Using SevenNet 0.13.0 at the SevenNet-l3i5 level, we search for the biaxial strain in the (001) plane at which the density of KFeSe2 (C2/c) equals 3.72 g/cm³ within 0.01 g/cm³. In the present work, only the settings -1, 0, +1 and +2 % were accessible to calculation.

The first run, at 0 %, gives 3.79 g/cm³. The current value is too high. As stretching a crystal usually lowers its density, the appropriate next setting is +1 %, for which the calculation returned 3.73 g/cm³. This falls within the tolerance, and the search is accordingly concluded.